# Which of the crystals of space group P3m1 that contain nitrogen has the wanted band gap

We search 8 crystals of space group P3m1 that contain nitrogen for a band gap of 2.77 eV, within 0.10 eV, calculating one candidate at a time with PBE+SOC in SIESTA 5.4.2. All structures were taken after a relaxation with PBE. For every candidate, the mean atomic mass is known in advance:

| candidate | mean atomic mass (u) |
|---|---|
| InAlN2 | 42.5 |
| GaSbN2 | 54.9 |
| ScAlN2 | 25.0 |
| GaAlN2 | 31.2 |
| YGaN2 | 46.7 |
| NbVN2 | 43.0 |
| AlBN2 | 16.5 |
| ScGaN2 | 35.7 |

Previous work on crystals of space group P3m1 that contain nitrogen shows that their mean atomic masses and band gaps mostly move in opposite directions, which guides the selection.

The calculation for NbVN2, the first candidate, gives 0.00 eV. This is too low, so a crystal with a lower mean atomic mass is next: AlBN2, with 16.5 u. It gives 4.19 eV. The last two results, joined by a straight line, reach the target at a mean atomic mass of about 25.5 u. Next comes ScAlN2, the closest left at 25.0 u, which gives 3.19 eV. Based on a straight line through the last two values, the target lies at a mean atomic mass of approximately 28.6 u. The closest candidate not yet calculated is GaAlN2, at 31.2 u, and its result is 2.76 eV. With a value this close to the target of 2.77 eV, this crystal is the answer, found after four runs.